To locate the pressure at which Mo2SiGe3 (Pm) attains a lattice parameter c of 8.335 Å within 0.008 Å, we performed PBEsol calculations in GPAW 26.7.0 at several settings. The setup permits computations at 0, 5, 10 and 15 GPa, and no further settings are included in the series.

The search opens with a run at 0 GPa, which gives 8.506 Å. As the current result is too high and pressure usually shortens the lattice parameters, the search continues on the side this indicates, with 5 GPa. That run gives 8.444 Å. Fitting a straight line to the last two results suggests a setting of about 13.8 GPa. The run at 15 GPa, which is closest to this estimate, gives 8.338 Å. That is close enough to the target, so the search stops at this point, having taken three runs.